Among 10 germanium-doped crystals that contain silicon, we looked for a change in volume per atom of 0.731 % to within 0.030 %, calculating one candidate at a time with MACE-MPA-0 in MACE.

Earlier calculations had given the distance to the site's neighbours for every candidate, as shown in the following table.

| candidate | crystal structure | defect | mean distance to neighbours (Å) |
|---|---|---|---|
| MgZnSi2O6 | R3 | Ge-doped, cell of 40 atoms | 1.911 |
| TiTaNbSi6 | P2 | Ge-doped, cell of 36 atoms | 2.712 |
| SiSnC2 | P3m1 | Ge-doped, cell of 36 atoms | 2.053 |
| LaTaSi2O8 | I-4m2 | Ge-doped, cell of 36 atoms | 1.787 |
| Si2N2O | Cmc2_1 | Ge-doped, cell of 30 atoms | 1.815 |
| ZnSiAsP | Cc | Ge-doped, cell of 32 atoms | 2.403 |
| CuSi2P3 | P3m1 | Ge-doped, cell of 24 atoms | 2.344 |
| ThTc2Si2 | I4/mmm | Ge-doped, +1.6% biaxial strain in the (001) plane, cell of 25 atoms | 2.518 |
| Fe5SiB2 | I4/mcm | Ge-doped, cell of 32 atoms | 2.424 |
| SrSi6N8 | Imm2 | Ge-doped, cell of 30 atoms | 2.251 |

Earlier results for germanium-doped crystals that contain silicon showed that those with a larger distance to the site's neighbours mostly have a smaller change in volume per atom. This guided the choice of candidates. The search began with Ge-doped MgZnSi2O6. Its change in volume per atom was 1.381 %. Since the result was too high, we chose Ge-doped SiSnC2, with a larger distance to the site's neighbours (2.053 Å). Its result was 0.806 %. Too high. The next candidate, Ge-doped SrSi6N8, had a larger distance to the site's neighbours of 2.251 Å and came out at 5.792 %. For Ge-doped SrSi6N8, the value moved away from the target, which showed that the distance to the site's neighbours was not the only factor. We carried on with the search. Since the result was too high, we chose Ge-doped TiTaNbSi6, with a larger distance to the site's neighbours (2.712 Å). Its result was 0.507 %. Too low. The next candidate, Ge-doped ThTc2Si2, had a smaller distance to the site's neighbours of 2.518 Å and came out at 0.741 %. This crystal met 0.731 %, which ended the search after five runs.